Which of the 11 crystals that contain tin has a basal-plane thermal expansion coefficient at 300 K of 14.33 ×10⁻⁶/K, within 1.00 ×10⁻⁶/K? To answer this, candidates were calculated one after another with PET-OMAD-S in UPET. For reference, the previously calculated formation energy of each candidate is given in the table.

```
candidate           formation energy (eV/atom)
Si2Sn (P3m1)                              0.13
K2HgSnTe4 (I-42m)                        -0.55
PtSn (NiAs type)                         -0.59
SiSn (P-6m2)                              0.13
Au2Sn (I4/mmm)                           -0.10
AuSn (NiAs type)                         -0.20
SiSn (P3m1)                               0.14
Rb2HgSnTe4 (I-42m)                       -0.56
Si3Sn (P3m1)                              0.13
SnPb2S3 (P-3m1)                          -0.52
KSnP (P6_3mc)                            -0.37
```

Earlier data for crystals that contain tin suggest that the formation energy and the basal-plane thermal expansion coefficient at 300 K vary in opposite directions: where the formation energy is higher, the basal-plane thermal expansion coefficient at 300 K is mostly smaller. The choice of candidates followed this pattern. The initial candidate was SiSn (P3m1), whose basal-plane thermal expansion coefficient at 300 K came out at 3.00 ×10⁻⁶/K. Since the value was too low, AuSn was calculated next, its formation energy of -0.20 eV/atom being lower. The result was 12.19 ×10⁻⁶/K. A straight line through the last two results places the target at a formation energy of about -0.28 eV/atom. Of the remaining candidates, KSnP (-0.37 eV/atom) comes closest, and it gave 28.49 ×10⁻⁶/K. The search was therefore concluded without a match. The results, taken together with the guiding rule, place the formation energy of the sought crystal between -0.37 eV/atom and -0.20 eV/atom, whereas no remaining candidate lies in that interval. Of the crystals examined, AuSn came nearest, with 12.19 ×10⁻⁶/K.